### Which share of Si replaced by As gives the wanted distance to the site's neighbours for Si5Ge3 (Pm)

For Si5Ge3 (Pm), I need the share of Si replaced by As that brings the distance to the site's neighbours to 2.4027 Å, within 0.0050 Å. The runs use PET-OMat-S in UPET. I can only run the calculation at 0, 5, 10 and 20 %.

At 10 % the result is 2.4926 Å. The result is too high. With only one point I do not know which way to move, so I run 20 %: 2.4977 Å. Wrong direction. I go to the other side, 0 %. It gives 2.4003 Å. That is within the tolerance, so I stop here. Between the runs, the exact target of 2.4027 Å would lie at about 0.26 %.